### Finding the strain along [100] under uniaxial stress that gives NiCu2Sn (Pm) the wanted transverse strain

At which strain along [100] under uniaxial stress does the transverse strain of NiCu2Sn (Pm) reach 0.18 %, within 0.03 %? To answer this, we ran PBEsol calculations in VASP. Keep in mind that results exist only at -1, -0.5, +0.5 and +1 %.

Starting at -1 %, we get 0.36 %.

The value so far is too high. Since a crystal that is stretched in one direction usually shrinks across it, the next setting to try is -0.5 %, which gives 0.17 %.

This lands within the tolerance around the target of 0.18 %, so no further runs are needed.